Which pressure brings the volume per atom of GaAl3N4 (P-4m2) to 10.46 Å³ within 0.04 Å³? Runs with PBEsol in VASP 6.6.1 answer this. Calculations exist for 0, 5, 10, 15 and 20 GPa and for no other settings.

At 0 GPa, the first run gives 10.70 Å³.

The value so far is too high. Since pressure lowers the volume per atom, the next setting is 5 GPa. It gives 10.45 Å³. This lies within the tolerance of the target. The search took two runs.